### Which of the iron-doped crystals meets the maximum gap near the Fermi level requirement

Among 13 iron-doped crystals, the task is to find one with a maximum gap near the Fermi level of 0.446 eV, within 0.030 eV. The maximum gap near the Fermi level is calculated with r2SCAN+rVV10 in the unnamed code, one candidate at a time. The table below lists the distance to the site's neighbours of every candidate, taken from earlier calculations.

```
candidate   crystal structure                      defect  mean distance to neighbours (Å)
BaSnO3       cubic perovskite  Fe-doped, cell of 40 atoms                             1.99
AlCuO2               P6_3/mmc  Fe-doped, cell of 32 atoms                             1.87
SiS2                     Ibam  Fe-doped, cell of 48 atoms                             2.20
GaCuSe2                 I-42d  Fe-doped, cell of 32 atoms                             2.40
Ge3N4                  P6_3/m  Fe-doped, cell of 42 atoms                             1.85
BaSi2                    Pnma  Fe-doped, cell of 48 atoms                             2.43
BaZrO3       cubic perovskite  Fe-doped, cell of 40 atoms                             2.01
CuSiO3                   Pmma  Fe-doped, cell of 30 atoms                             1.86
GeO2                 P4_12_12  Fe-doped, cell of 24 atoms                             1.77
RhP2                   P2_1/c  Fe-doped, cell of 36 atoms                             2.26
AlGa2In3N6               P3m1  Fe-doped, cell of 36 atoms                             2.01
Li2TiF6              P4_2/mnm  Fe-doped, cell of 36 atoms                             1.83
BN                   P6_3/mmc  Fe-doped, cell of 48 atoms                             1.84
```

Earlier results for iron-doped crystals show that those with a larger distance to the site's neighbours mostly have a smaller maximum gap near the Fermi level. This guides the choice of candidates.

We start with Fe-doped AlCuO2, which gives 0.504 eV. The result is above the target. We therefore move to a crystal with a larger distance to the site's neighbours, namely Fe-doped BaSnO3 (1.99 Å), which gives 1.257 eV. For Fe-doped BaSnO3, the value moved away from the target rather than toward it. The distance to the site's neighbours is therefore not all that counts, and the search goes on. Since the value is too high, the next choice is Fe-doped BaSi2, with a larger distance to the site's neighbours of 2.43 Å. The result is 0.449 eV. With this result, the search for a crystal near 0.446 eV is complete.